## Reaching a chosen volume per atom in NbW2Mo (Pm) by adjusting pressure

Calculations with PBE in CP2K 2026.2 are used to determine the pressure at which the volume per atom of NbW2Mo (Pm) comes to 16.113 Å³, within a tolerance of 0.020 Å³. For this question we are restricted to runs at 0, 2, 4 and 6 GPa.

We begin at 0 GPa, where the calculation yields 16.463 Å³.

The result up to this point is too high. It is known that pressure lowers the volume per atom, so the setting has to be shifted accordingly, and with 2 GPa the calculation gives 16.338 Å³.

The linear estimate based on the two most recent runs is about 5.6 GPa. Since 6 GPa is the nearest setting available, we calculate there and find 16.101 Å³.

The result is close enough to the target value of 16.113 Å³ to fall within the tolerance, and the search is complete after three runs.